Among 12 crystals that contain indium, one with a shear modulus of 61.83 GPa (within 0.80 GPa) is sought. Candidates are calculated one after the other with MACE-MPA-0 in MACE 0.3.16.

From earlier calculations, formation energy is available for every candidate and is given in the table below.

| candidate | structure | formation energy (eV/atom) |
|---|---|---|
| In2SeS | P4/nmm | −0.41 |
| In4Sb3P | P-43m | −0.13 |
| La3InC | Pm-3m | −0.37 |
| Mg12In2CdAg | I4/mmm | −0.08 |
| AlIn3Sb2P2 | Pmm2 | −0.18 |
| AlGaIn2Sb4 | P3m1 | −0.13 |
| Al3In2As4P | Imm2 | −0.39 |
| Y3Sc2In3O12 | R3 | −2.93 |
| Ga3In2As5 | C2 | −0.29 |
| La3InN | Pm-3m | −0.90 |
| Y2Sc2AlInP6 | P2/m | −0.95 |
| Al2In3P5 | Imm2 | −0.39 |

Among crystals that contain indium, shear modulus mostly falls as formation energy rises according to earlier results. This trend was used to pick the next candidate.

The first candidate is In4Sb3P, for which a shear modulus of 17.89 GPa is obtained. To bring the result up, Y3Sc2In3O12 was tried, having a lower formation energy of −2.93 eV/atom. It gives 62.21 GPa. With the target of 61.83 GPa matched within tolerance, the search ends at this crystal after two runs.